Using LDA (VWN) in FLEUR MaX-R8.1, we searched among 11 crystals that contain gallium for one whose band gap is 0.740 eV, allowing a deviation of 0.100 eV, and calculated the candidates one by one. Before these calculations, the crystal structures had been relaxed with PBEsol. Below, each candidate appears with its mean atomic mass, which was available from the outset.

| candidate | structure | mean atomic mass (u) |
|---|---|---|
| InGaZnO4 | R3m | 44.85 |
| GaP | R-3m | 50.35 |
| GaInAs2 | R3m | 83.60 |
| Mg4GaSb | R-3m | 48.12 |
| ScGaO3 | P6_3/mmc | 32.54 |
| Ga3SbAs2 | Imm2 | 80.13 |
| Ga3InN4 | P3m1 | 47.50 |
| Sc2GaN3 | I4/mmm | 33.61 |
| GaAl3N4 | P-43m | 25.84 |
| Ti2Ga | P6_3/mmc | 55.15 |
| Al2GaAsP2 | I-4m2 | 43.43 |

Among crystals that contain gallium, a higher mean atomic mass has generally gone together with a smaller band gap in earlier results, so the search was steered accordingly.

For Ti2Ga, the first candidate, the band gap turned out to be 0.000 eV. With the value below the target, we moved to InGaZnO4, whose mean atomic mass of 44.85 u is lower, and found 1.187 eV. The last two results, joined by a straight line, suggest a mean atomic mass of about 48.73 u. The nearest remaining candidate is Mg4GaSb (48.12 u), for which we found 0.000 eV. As that fell short of the target, Ga3InN4 followed, a crystal with a lower mean atomic mass (47.50 u), and it gave 0.736 eV. This is the crystal that was sought, so the search ended here after four runs.